**Among crystals that contain aluminium, a crystal with the wanted effective electron mass**

Out of 8 crystals that contain aluminium, we want the one with an effective electron mass of 0.093 mₑ within 0.010 mₑ. The effective electron mass comes from PBE+D2 calculations in Quantum ESPRESSO, done candidate by candidate. Before these calculations, all structures had been relaxed with PBEsol. The following table collects the minimum direct gap of the candidates from earlier calculations.

| candidate | structure | minimum direct gap (eV) |
|---|---|---|
| Al2SbAs | P3m1 | 0.32 |
| YAlN2 | P3m1 | 2.47 |
| AlGa2Sb2P | I-4m2 | 0.57 |
| NaLiAl2O4 | C2/m | 5.69 |
| Al3GaO6 | R3 | 4.96 |
| Al2GaInS6 | P-3m1 | 1.07 |
| AlGa2As2P | I-4m2 | 1.34 |
| Al2GaInO6 | P-3m1 | 2.88 |

A useful guide for crystals that contain aluminium: in earlier results, a larger minimum direct gap mostly came with a larger effective electron mass. We choose candidates with this in mind.

For Al3GaO6, the first candidate, the effective electron mass is 0.382 mₑ.

The result is above the target. We move to a smaller minimum direct gap and pick AlGa2As2P (1.34 eV), which gives 0.086 mₑ.

This is within the tolerance, so the search ends with this crystal after two runs.